The mean nearest-neighbour distance of SiO2 (rutile) as a function of thickness of a film with (100) faces

I now ask what thickness of a film with (100) faces brings the mean nearest-neighbour distance of SiO2 (rutile) to 1.7235 Å, allowing a tolerance of 0.0008 Å. To find out, I carried out a series of LDA calculations in CP2K. Calculations are available only at the following settings: 6.4, 8.5, 10.6 and 12.7 Å.

The run at 6.4 Å, with which I began, gives 1.7174 Å.

I began at one end of the range of settings, and the result there was too low. All remaining candidates lie on the opposite side, so the second run uses 8.5 Å. It gives 1.7235 Å. This meets the target of 1.7235 Å within the tolerance, which concludes the search.